At which strain along [010] under uniaxial stress does the mean nearest-neighbour distance of Ba4TiRuO8 (Cmmm) equal 2.1914 Å, within 0.0009 Å? The question is answered by HSE06 calculations in VASP 6.6.1. Calculations can be carried out only at the following settings: -1.5, -1, -0.5 and 0 %.

The first run, at -1.5 %, gives 2.1729 Å. At this stage the result was too low. It is known that stretching a crystal usually moves its atoms apart. Accordingly, the search moved to -1 %, where the calculated value was 2.1799 Å. The straight line through the two most recent points crosses the target at about -0.18 %. A run at 0 %, the nearest available setting, gives 2.1909 Å. This satisfies the tolerance. In total the search comprised three runs.